**Tuning the density of Te (P3_121) by pressure**

The aim is to find the pressure at which the density of Te (P3_121) reaches 7.3 g/cm³, within 0.1 g/cm³. This is determined with PBE+D3(BJ) calculations in GPAW. Runs are available at 0, 2, 4 and 8 GPa and at no intermediate or further settings.

The first run, at 0 GPa, gives 6.7 g/cm³.

The result so far is too low. Since pressure raises the density, the next run used 4 GPa, which gave 7.3 g/cm³.

The result is within the tolerance, which ends the search. In total, two runs were needed.